The target was a maximum gap near the Fermi level of 1.026 eV, with a tolerance of 0.200 eV, and the candidates were 9 tin-doped crystals. Each run used PBE in VASP and covered a single candidate. Each candidate's distance to the site's neighbours had been calculated earlier. The values were as follows.

```
candidate   crystal structure                      defect  mean distance to neighbours (Å)
TiO2                     Pnma  Sn-doped, cell of 24 atoms                             2.01
Al2SbAs                 P-4m2  Sn-doped, cell of 32 atoms                             2.80
LaSc2AlO6                  R3  Sn-doped, cell of 40 atoms                             2.27
Ca3SbN                  Pm-3m  Sn-doped, cell of 35 atoms                             3.43
Ge3N4                   I-43d  Sn-doped, cell of 28 atoms                             2.04
ZrSi2Ge3N8               Imm2  Sn-doped, cell of 28 atoms                             2.14
Li3PO4                 Pmn2_1  Sn-doped, cell of 32 atoms                             1.97
LaVO4                I4_1/amd  Sn-doped, cell of 36 atoms                             1.96
KNbF6                P4_2/mcm  Sn-doped, cell of 32 atoms                             2.00
```

For tin-doped crystals, earlier results indicated that a larger distance to the site's neighbours mostly went with a smaller maximum gap near the Fermi level. We used this to choose among the candidates.

Starting with Sn-doped KNbF6, we found a maximum gap near the Fermi level of 5.341 eV.

Being too high, the result led to the choice of Sn-doped Al2SbAs, a crystal with a larger distance to the site's neighbours of 2.80 Å, which yielded 0.411 eV.

Since the value was below the target, the search moved to a smaller distance to the site's neighbours with Sn-doped LaSc2AlO6, at 2.27 Å, which gave 2.220 eV.

After three runs, the search was stopped. The results gathered and the guiding rule placed the distance to the site's neighbours of the wanted crystal between 2.27 Å and 2.80 Å, but no remaining candidate had a value there. Of the crystals computed, Sn-doped Al2SbAs came closest, with 0.411 eV.